Target: a minimum direct gap of 4.6 eV, within 0.1 eV, among 16 crystals of space group P6_3 that contain oxygen. Calculations run one candidate at a time, with PBEsol in VASP 6.6.1. Each candidate and its formation energy, computed earlier:

```
candidate  formation energy (eV/atom)
KScSiO4                       -2.9418
SiCO4                         -1.8734
ScI3O9                        -1.1269
InI3O9                        -0.7342
RbAlSiO4                      -2.8577
SiGeO4                        -2.2597
CsAlSiO4                      -2.8585
GaI3O9                        -0.7845
SnSiO4                        -2.0891
KGaGeO4                       -1.9085
KAlSiO4                       -2.8581
AlI3O9                        -1.0182
NaAlSiO4                      -2.7811
KGaSnO4                       -1.7218
AgIO3                         -0.3640
KGaSiO4                       -2.4197
```

For crystals of space group P6_3 that contain oxygen, earlier calculations found a smaller minimum direct gap mostly where the formation energy is higher. The next candidate is picked on that basis.

1. First candidate: KGaSiO4, with a minimum direct gap of 4.1 eV.
2. That is below the target, so the next candidate should have a lower formation energy: RbAlSiO4, whose formation energy is -2.8577 eV/atom. It gives 4.6 eV.

Close enough to 4.6 eV, so this crystal is the one looked for.